We want the density of ZrRe2 (P6_3/mmc) to be 14.582 g/cm³, give or take 0.020 g/cm³. The setting we change is the share of Zr replaced by Ti. Each run is a PET-OMat-S calculation in UPET. Only a fixed set of settings can be run: 0, 25, 50, 75 and 100 %.

At 75 %, the first run gives 14.292 g/cm³. That is too low. One run does not tell us which way to go, so we try a second setting, 50 %. It gives 14.383 g/cm³.

That step went the right way, but not far enough. The next run is at 25 %, further on. It gives 14.480 g/cm³. We moved in the right direction but fell short. So we go on to 0 %. It gives 14.575 g/cm³. Good, that is within the tolerance. No more runs are needed.